Screening sheets that contain tellurium for energy above the bulk

Exercise: which of 9 sheets that contain tellurium has an energy above the bulk of 0.30 J/m², within 0.01 J/m²? The energy above the bulk is calculated one candidate at a time with PBE+D3 in CP2K.

Earlier calculations give the following values of mean nearest-neighbour distance for the candidates.

| candidate | form | mean nearest-neighbour distance (Å) |
|---|---|---|
| BiSbTe2Se | single layer | 3.02 |
| In2TeSe | single layer | 2.77 |
| Sb4Te3Se2S | single layer | 2.92 |
| BiSbTe3 | 2 layers | 3.08 |
| Sb2Te3 | 2 layers | 3.05 |
| Bi2Te3 | 3 layers | 3.13 |
| GaTe | 2 layers | 2.57 |
| Bi3SbTe6 | single layer | 3.09 |
| GaInTeSe | single layer | 2.65 |

The choice is guided by a trend seen in earlier results for sheets that contain tellurium: a larger mean nearest-neighbour distance mostly comes with a higher energy above the bulk. A first calculation, for BiSbTe2Se, yields an energy above the bulk of 0.35 J/m². The value exceeds the target, so the choice moves to a smaller mean nearest-neighbour distance. In2TeSe (2.77 Å) gives 0.29 J/m². This is the required crystal. The search took two runs.